Aim: among 15 crystals of space group Cc, find one with a band gap of 1.42 eV, within 0.10 eV. Candidates are calculated one by one with PBEsol in GPAW. The table lists the mean atomic mass of each candidate, which is already known.

| candidate | mean atomic mass (u) |
|---|---|
| Cd4SiS6 | 61 |
| Cd4SnS6 | 69 |
| BiSbS3 | 85 |
| Al2S3 | 30 |
| Cd4GeS6 | 65 |
| Ga3SbAs2 | 80 |
| BaHfGe2Cl | 99 |
| ZrSnTe2S2 | 88 |
| CdGeAsP | 73 |
| Ga3AsP2 | 58 |
| AlAuSeS | 84 |
| MgZn3Hg2Se6 | 91 |
| TiSiN2O | 24 |
| Li3TaTe2Se2 | 77 |
| In2Ag2GeS6 | 65 |

In earlier results for crystals of space group Cc, the band gap was mostly smaller where the mean atomic mass was higher. This rule, limited to crystals of space group Cc, informs the selection.

1. TiSiN2O is calculated first and gives 2.51 eV.
2. Since the value is too high, Cd4SiS6 is chosen for its higher mean atomic mass of 61 u. Its result is 1.43 eV.

Cd4SiS6 meets the target with 1.43 eV, after two runs.